# Target minimum direct gap within a group of crystals that contain germanium

Search over 15 crystals that contain germanium for a minimum direct gap of 3.292 eV, within 0.200 eV. Method: HSE06@PBE. Program: GPAW. One candidate per run. The crystal structures come from an earlier relaxation with PBEsol. The mean atomic mass is known for all candidates and is given here.

\begin{tabular}{lr}
\hline
candidate & mean atomic mass (u) \\
\hline
ZnGeO2 (Cmc2\_1) & 42.50 \\
Si3GeO8 (P3m1) & 23.74 \\
Si7Ge (I-42m) & 33.65 \\
BaGeP2O8 (C2/m) & 33.33 \\
ZnCdGeO4 (Pmc2\_1) & 44.92 \\
MgIn2GeO6 (R3) & 42.26 \\
ZrGeO4 (I4\_1/a) & 37.98 \\
Ge8Te4Se3S (C2/m) & 85.03 \\
CdGeN2 (R-3m) & 53.26 \\
Si5GeC6 (P3m1) & 23.76 \\
CsRbGe2Cl6 (P4/mmm) & 57.63 \\
ZrSi2GeO8 (I-4) & 29.00 \\
In2Cd3GeO8 (Cm) & 54.82 \\
GeC3O8 (C2) & 19.72 \\
TaAlGe2O6 (Fm-3m) & 44.92 \\
\hline
\end{tabular}

For crystals that contain germanium, earlier results indicate that the minimum direct gap is mostly smaller where the mean atomic mass is higher. The search uses this to decide which candidate to try.

The search starts with In2Cd3GeO8. The result is 1.946 eV. This is too low. The next candidate is TaAlGe2O6, whose mean atomic mass is lower, at 44.92 u. It gives 3.205 eV. Result: TaAlGe2O6, with 3.205 eV. This meets the target.